The question is simple: for which biaxial strain in the (0001) plane does the volume per atom of AlGa2PN2 (P3m1) come to 13.499 Å³, within a margin of 0.030 Å³? Calculations with PET-MAD-S 1.6 in UPET supply the answer. Any answer has to come from a short list, since runs are available at -1.5, -0.75, 0, +0.75 and +1.5 % and nowhere in between.

A first calculation at +0.75 % comes out at 13.778 Å³. So far the value is too high. Since stretching a crystal usually gives it more volume, the next setting to try is -0.75 %, which gives 13.506 Å³. That lies within the tolerance, and no further runs are needed.